Setting strain along [001] under uniaxial stress to reach a chosen mean nearest-neighbour distance in In4Sb3P (Pmm2)

At which strain along [001] under uniaxial stress does the mean nearest-neighbour distance of In4Sb3P (Pmm2) reach 2.700 Å, within 0.001 Å? This is determined here through PBEsol calculations in VASP. Calculations are available only at the following settings: 0, +1.2, +2.4 and +3.6 %.

Starting at 0 %, the value obtained is 2.690 Å. At this stage the result is too low. It is known that stretching a crystal usually moves its atoms apart. The search therefore moves to +2.4 %, where the value is 2.697 Å. On a linear estimate from the last two runs, about +3.4 % is required. The run at +3.6 %, closest to this, gives 2.700 Å. The target is thereby reached within the tolerance, which ends the search after a total of three runs.